# Matching a required Fermi velocity within crystals with the Heusler structure

Among 10 crystals with the Heusler structure, one with a Fermi velocity of 8.056 ×10⁵ m/s, within 0.200 ×10⁵ m/s, is sought. Calculations use SCAN in GPAW, one candidate per run. Structural relaxation was done separately, with PBEsol, prior to these calculations.

Known mean atomic mass for all candidates:

| candidate | mean atomic mass (u) |
|---|---|
| YInCu2 | 82.7 |
| ScGaPd2 | 81.9 |
| Ti2NiMo | 62.6 |
| Ti2AlMo | 54.7 |
| Ti2IrMo | 96.0 |
| TiNbRu2 | 85.7 |
| YInAu2 | 149.4 |
| YInAg2 | 104.9 |
| ZnPd2Bi | 121.8 |
| ScGaCu2 | 60.4 |

Guide for crystals with the Heusler structure: a higher mean atomic mass mostly means a higher Fermi velocity, according to earlier results. Candidate 1: ScGaCu2. Result: 6.424 ×10⁵ m/s. Since the value falls short of the target, ScGaPd2 is chosen next for its higher mean atomic mass of 81.9 u. Result: 6.824 ×10⁵ m/s. Joining the last two results by a straight line gives a mean atomic mass of roughly 148.1 u for the target. The closest candidate left is YInAu2, with 149.4 u. It gives 9.053 ×10⁵ m/s. A straight line through the last two results places the target at a mean atomic mass of about 119.2 u. Of the remaining candidates, ZnPd2Bi is nearest, at 121.8 u, and gives 8.157 ×10⁵ m/s. This crystal meets the target of 8.056 ×10⁵ m/s within tolerance. The search ends after four runs.